Dependence of the minimum direct gap of Sc2TaNbO8 (P2) on shear strain between [010] and [100]

The shear strain between [010] and [100] is varied until the calculated minimum direct gap of Sc2TaNbO8 (P2) comes within 0.003 eV of 3.667 eV. All runs use PBE in Quantum ESPRESSO. No settings other than 0, +2.25, +4.5 and +6.75 % are accessible to calculation.

Starting at 0 %, the calculation gives 3.659 eV.

The value from the first run was too low, and that run already used an extreme setting. So the search can only go one way. +2.25 % comes next and gives 3.672 eV.

No available setting met the tolerance. The target of 3.667 eV lies between the results for the neighbouring settings 0 % and +2.25 %, but neither falls within the tolerance. The closer of the two is +2.25 %, with 3.672 eV. Linear interpolation between the two results places the target at about +1.4 %.